We seek the biaxial strain in the (0001) plane for which the in-plane stress of MgZnO2 (P3m1) equals 2.1 GPa within 0.4 GPa. The calculations are done with LDA using VASP 6.6.1. Only the settings -2, -1, +1 and +2 % were available for the runs.

The first run, at -1 %, gives -2.2 GPa. The result so far is too low. It is known that more stretching needs more tensile stress. The next run therefore uses +2 %. It gives 3.6 GPa.

A linear estimate from the last two points puts the target near +1.2 %. We run at +1 %, the closest setting available. The result is 2.0 GPa. This is close enough to the target value of 2.1 GPa. The search therefore ends.